The task is to find, among 12 point defects in crystals that contain aluminium, a crystal whose defect formation energy is 5.76 eV within 0.30 eV. We use LDA in Quantum ESPRESSO 7.5 and calculate one candidate after the other.

The table below lists the outward shift of the neighbours for each candidate, taken from earlier calculations.

| candidate | crystal structure | defect | mean outward shift of neighbours (Å) |
|---|---|---|---|
| ScAl3 | Cu3Au type | Sc vacancy, cell of 31 atoms | −0.1 |
| Zr2AlC | P6_3/mmc | Zr vacancy, cell of 31 atoms | 0.1 |
| Ga3AlN4 | Cmm2 | Ga-on-Al antisite, +1% biaxial strain in the (110) plane, cell of 32 atoms | 0.0 |
| Sc2AlN3 | P-3m1 | Al-on-Sc antisite, cell of 24 atoms | −0.1 |
| ScAlInN3 | P3m1 | N vacancy (next to 3 Al and 3 In), cell of 23 atoms | 0.0 |
| Al2Ga2PN3 | Pmm2 | Al-on-Ga antisite (next to 4 N), cell of 32 atoms | 0.0 |
| Al2Cu3Ru3 | R-3m | Ru-on-Cu antisite (next to 2 Cu and 6 Ru), cell of 32 atoms | 0.0 |
| AlGaIn2O6 | P-6m2 | Ga-on-In antisite, cell of 30 atoms | −0.1 |
| BaAl4 | I4/mmm | Al vacancy (5-fold site), +1.5% biaxial strain in the (001) plane, cell of 24 atoms | −0.2 |
| Al4Ni2AgRu | P4/mmm | Ni vacancy (site 1 of 2), cell of 31 atoms | 0.0 |
| GaAl3N4 | P3m1 | Al vacancy (site 2 of 3), cell of 31 atoms | 0.2 |
| Ti4AlInC2 | P-6m2 | C vacancy, cell of 31 atoms | 0.1 |

Earlier results for point defects in crystals that contain aluminium show that those with a larger outward shift of the neighbours mostly have a higher defect formation energy. We use this to guide the choice.

Starting with the Al-on-Ga antisite in Al2Ga2PN3, we get a defect formation energy of −1.75 eV. That is too low, so the next candidate should have a larger outward shift of the neighbours: the Al vacancy in GaAl3N4, with 0.2 Å. It gives 9.98 eV. Too high. Next is the Zr vacancy in Zr2AlC, whose outward shift of the neighbours is smaller, at 0.1 Å. Its result is 5.96 eV. That is close enough to the target of 5.76 eV, so the search ends with this crystal after three runs.